The question here is at which pressure the lattice parameter c of Ti2TaNbCo8 (R3m) reaches 22.73 Å, within 0.02 Å. We'll answer it with PBEsol calculations in VASP. We can only run it at 0, 2.5, 5 and 7.5 GPa, so those are the settings to pick from.

Starting at 0 GPa, we get 22.83 Å. So far the result is too high. The physics helps here: pressure usually shortens the lattice parameters. Following that, we pick 2.5 GPa, which comes out at 22.76 Å.

That moved us toward the target but not all the way, so we push on to 7.5 GPa. It gives 22.61 Å. The target lies between the results at 2.5 GPa and 7.5 GPa, so we try 5 GPa, which sits between them. It gives 22.68 Å. At this point there's nothing left to try: 2.5 GPa and 5 GPa are neighbours, 22.73 Å lies between their results, and both are outside the tolerance. The nearer one is 2.5 GPa, giving 22.76 Å. A linear estimate places the target at about 3.4 GPa.